### Adjusting biaxial strain in the (0001) plane to reach a target volume per atom in VAl (WC type)

Target for this search: a volume per atom of 14.444 Å³ for VAl (WC type), within 0.030 Å³, set by choosing the biaxial strain in the (0001) plane. The runs are done with MACE-MPA-0 in MACE. For now, the runs are limited to the settings -0.75, 0, +0.75 and +1.5 %.

A first run at 0 % comes out at 14.618 Å³. Our value at this stage is too high, and stretching a crystal usually gives it more volume. The next setting is therefore -0.75 %, with a result of 14.447 Å³. Here the result falls within the tolerance around the target 14.444 Å³, and the search ends.